## The strain along [001] under uniaxial stress at which SnSe (Cmcm) reaches a target minimum direct gap

At which strain along [001] under uniaxial stress does the minimum direct gap of SnSe (Cmcm) reach 0.677 eV, within 0.005 eV? HSE06@PBE calculations in GPAW 26.7.0 answer this. We take the crystal structures from an earlier relaxation with r2SCAN+rVV10. Runs are possible at -1, 0, +1 and +2 %, and at no other setting.

A first run at +1 % returns 0.698 eV. The result lies above the target. To find the direction, we run at 0 %, which yields 0.676 eV.

This matches the target 0.677 eV within the tolerance, so no further run is needed. The search uses two runs. An interpolation between the runs gives about +0.05 % for exactly 0.677 eV.